Which of these 11 crystals that contain cadmium reaches a bulk modulus of 113 GPa? A miss of up to 4 GPa is allowed. We compute the bulk modulus of one candidate after another, using MACE-MPA-0 in MACE.

Each candidate's formation energy is already known from earlier work. Here they are.

```
candidate          formation energy (eV/atom)
ZnCdSi4O10 (Amm2)                      -2.308
Zn6CdO7 (R3m)                          -1.487
MgZn3Cd2S6 (P31m)                      -0.838
CdSnTeSe (R3m)                         -0.388
Mg4CdO5 (I4/m)                         -2.438
YCdBrO2 (P2_1/m)                       -2.262
Ga4CdSnO8 (F-43m)                      -1.707
MgZn3CdO5 (Cm)                         -1.710
In4CdAs4Se (R3m)                       -0.318
CdFe4P4S (I4/mmm)                       0.098
SrCaCd2 (Heusler)                      -0.339
```

We use a rule from earlier results for crystals that contain cadmium. A higher formation energy usually comes with a lower bulk modulus. This guides the choice.

1. First up is Mg4CdO5, with a result of 142 GPa.
2. This is above the target. Next comes MgZn3CdO5, whose formation energy is higher: -1.710 eV/atom. It gives 113 GPa.

The search ends here. This crystal is the one.